Task: find the share of Zn replaced by Mg at which the formation energy of Zn2SnO4 (spinel) reaches −1.61 eV/atom, within 0.04 eV/atom. Calculations with PBE in the unnamed code answer this. The answer must come from runs at 0, 25, 50, 75 and 100 %, since these are the only settings that can be computed.

At 100 %, the result is −2.22 eV/atom. The opening run at the end of the available range fell short of the target. With one side excluded, 50 % is tried next. It gives −1.81 eV/atom. The last two runs, joined by a straight line, meet the target at roughly 26 %. The next run is at 25 %: −1.60 eV/atom. The result lies within the tolerance, and no further runs are needed.